The question was which of 11 crystals that contain tungsten would reach a mean nearest-neighbour distance of 2.23 Å, to within 0.03 Å. To answer it, the mean nearest-neighbour distance was calculated for one candidate after another with r2SCAN, using VASP 6.6.1. The table below gives the mean atomic mass of every candidate, which was known before the search.

```
candidate  structure  mean atomic mass (u)
Zr2WMoN4          Cm                 64.78
SrW2O6         P-31m                 61.25
NiW2        fluorite                142.12
CrWO6           Cmmm                 41.48
FeW3            R-3m                151.84
Ta3W5           Pmmm                182.76
Cu5W          P6_322                 83.60
TaWAs2          Pmm2                128.66
WMo5            C2/m                110.60
TaWN2         P4/mmm                 98.20
AlW6SiC4       P-6m2                100.51
```

Since earlier results for crystals that contain tungsten mostly paired a higher mean atomic mass with a larger mean nearest-neighbour distance, this was used to decide which candidate to try.

I started with FeW3, which gave 2.67 Å. Because the result was too high, the search turned to a lower mean atomic mass. TaWN2, with a mean atomic mass of 98.20 u, gave 2.19 Å. A linear estimate from the last two results placed the target at a mean atomic mass of about 102.67 u. The nearest candidate left was AlW6SiC4 (100.51 u), which gave 2.23 Å. This crystal was therefore the one sought, found after three runs.